Using PBEsol in VASP, we searched for the strain along [110] under uniaxial stress at which the minimum direct gap of Sr2TiSnO6 (Fm-3m) came to 3.06 eV, within 0.01 eV. We were able to run the calculations at 0, +1, +2 and +3 % and at no other settings.

At 0 %, the first calculation gave 3.15 eV.
With the first result too high at the outermost setting, only one direction was left to search. I then ran +2 %, and it gave 3.06 eV.
The result was within the tolerance, and the search ended here after two runs.